## Targeting a given density within crystals that contain nitrogen

Target: a density of 3.585 g/cm³ within 0.300 g/cm³, among 10 crystals that contain nitrogen. Each candidate was calculated individually with r2SCAN using the unnamed plane-wave code. For all candidates, the mean atomic mass is already known and is given in the following table.

```
candidate  structure  mean atomic mass (u)
LuAlN2          R-3m                 57.49
Al4AsN3        P-43m                 28.11
Si5CN8            Pm                 18.89
HfN        rock salt                 96.25
BN             Fd-3m                 12.41
BN            P6_3mc                 12.41
GdN        CsCl type                 85.63
GaN         wurtzite                 41.87
Ga3AsN2        I-4m2                 52.02
GaInN2            Cm                 53.14
```

Among crystals that contain nitrogen, a higher mean atomic mass has mostly gone with a higher density in earlier results, and the selection was made accordingly.

The first candidate is GaInN2, with a density of 6.592 g/cm³.

The value lies above the target. Al4AsN3, whose mean atomic mass is lower at 28.11 u, was calculated next and gives 3.591 g/cm³.

This crystal is the one sought, and the search ends after two runs.